Finding the biaxial strain in the (0001) plane that gives SnPbTeSe (R3m) the required density

This search finds the biaxial strain in the (0001) plane that brings the density of SnPbTeSe (R3m) to 7.283 g/cm³, with a tolerance of 0.010 g/cm³. All runs were done with TPSS in VASP 6.6.1. Keep in mind that the calculations are available at -3.6, -2.4, -1.2 and 0 % and at no other settings.

At -1.2 %, the result is 7.193 g/cm³. At this point the result is too low. It is known that stretching a crystal usually lowers its density. Following that, the next run uses -3.6 %, and the value there is 7.361 g/cm³.

A linear estimate from the last two runs puts the target near -2.5 %. We run at -2.4 %, the closest available setting, and get 7.276 g/cm³. This falls inside the tolerance, so no further runs are needed. In total the search took three runs.